Crystals of three elements: which one has the wanted elastic constant C44

Which of 14 crystals of three elements has an elastic constant C44 of 147.94 GPa, within 4.00 GPa? Candidates are calculated one at a time with MACE-MPA-0 using MACE 0.3.16.

Previously calculated values of the mean nearest-neighbour distance are shown below. Each row is one candidate.

| candidate | mean nearest-neighbour distance (Å) |
|---|---|
| Fe2CoPd (P3m1) | 2.55 |
| BaMgSe2 (R-3m) | 2.97 |
| In4SbP3 (I-42m) | 2.62 |
| Nb5C2N3 (R-3m) | 2.21 |
| Fe2CoNi (I-4m2) | 2.49 |
| ScAlAu (half-Heusler) | 2.74 |
| TaV4C5 (I4/mmm) | 2.05 |
| Fe3Cu3Sb2 (P-4m2) | 2.68 |
| MnInCu2 (Heusler) | 2.70 |
| LiAlTe2 (R3m) | 2.61 |
| Mg2Sc6N (Fm-3m) | 2.46 |
| AlNi2Si (P4/mmm) | 2.46 |
| KCrS2 (R-3m) | 2.62 |
| ZnCdO2 (P-6m2) | 2.17 |

The choice of candidate relies on earlier results for crystals of three elements. In those results, the elastic constant C44 is mostly lower where the mean nearest-neighbour distance is larger.

1. First, AlNi2Si is calculated. It gives 88.13 GPa.
2. The value falls short of the target. The search moves to a smaller mean nearest-neighbour distance. TaV4C5 has 2.05 Å and gives 148.61 GPa.

This matches the target of 147.94 GPa within the tolerance. The search ends with this crystal.